For Pt2Si (I4/mmm), the pressure is sought at which the volume per atom comes to 15.016 Å³ (within 0.020 Å³). The runs use r2SCAN in VASP 6.6.1. Runs are possible only at the following settings: 0, 2.5, 5 and 7.5 GPa.

The search starts at 0 GPa, which gives 15.474 Å³. 2.5 GPa is chosen next, because the value is too high and pressure lowers the volume per atom. It gives 15.308 Å³. By a straight line through the last two points, the target lies at about 6.9 GPa. 7.5 GPa is nearest and gives 15.007 Å³. The result is close enough to 15.016 Å³, and the search is complete after three runs.

In order, the runs were as follows.

| pressure (GPa) | volume per atom (Å³) |
|---|---|
| 0 | 15.474 |
| 2.5 | 15.308 |
| 7.5 | 15.007 |